### Search over strain along [010] under uniaxial stress for the density of CsPbBr3 (Amm2)

At which strain along [010] under uniaxial stress does CsPbBr3 (Amm2) reach a density of 4.947 g/cm³, within 0.006 g/cm³? Runs with PBEsol in VASP answer this. Only -1.2, 0, +1.2 and +2.4 % are open for calculation.

Starting at 0 %: 4.910 g/cm³. As stretching a crystal usually lowers its density, a value that is too low calls for a step toward −1.2 %. That run gives 4.947 g/cm³. The target is met within tolerance after two runs. No further runs.